We sought the biaxial strain in the (001) plane at which the strain normal to the plane of Ni2SiGe (P2_1/m) reaches 2.08 % within 0.20 %, using PBEsol calculations in VASP. Calculations are available only at the following settings: -2, -1, +1 and +2 %.

An initial calculation at +2 % yields −2.13 %.

It is known that a crystal that is stretched in a plane usually gets thinner across it. As the value so far was too low, the search moved to +1 %, where the result was −1.02 %.

A linear estimate from the last two results places the target near −1.8 %. At the closest available setting, −2 %, we obtain 2.21 %.

The result is within the tolerance, so no further runs were required.